Tuning the density of RuWO5 (I4mm) by pressure

Calculations with PBE in VASP 6.6.1 are used to find a suitable pressure for RuWO5 (I4mm). The target is a density of 5.14 g/cm³. The tolerance is 0.01 g/cm³. Only the settings 0, 1.5, 3 and 6 GPa are available for runs.

The starting setting is 0 GPa. The calculated value there is 4.99 g/cm³.

The value so far is too low. Since pressure raises the density, the next setting is taken from the side this points to. That setting is 1.5 GPa. It gives 5.07 g/cm³.

The last two results define a straight line. This line meets the target at about 2.8 GPa. The next run uses the nearest setting, 3 GPa, and gives 5.14 g/cm³.

The result matches the target of 5.14 g/cm³ within the tolerance. No further runs are needed.